The strain along [100] under uniaxial stress at which the mean nearest-neighbour distance of ZnCdF4 (Cmmm) reaches 2.0485 Å within 0.0010 Å is sought. It is determined by AM05 calculations with SIESTA 5.4.2. Results can be obtained at -3, -2, -1 and 0 % and at no intermediate or additional settings.

The calculation at 0 % yields 2.0546 Å. It is known that stretching a crystal usually moves its atoms apart. With the current value too high, -1 % was therefore chosen next, and 2.0509 Å was obtained. From a straight line through the last two results, the target is expected at about -1.6 %. The run at -2 %, the nearest possible, gives 2.0455 Å. The search ends without a match. The results for -2 % and -1 %, which are adjacent settings, bracket 2.0485 Å, yet both fall outside the tolerance. -1 % comes closest, at 2.0509 Å. Linear interpolation places the target at roughly -1.4 %.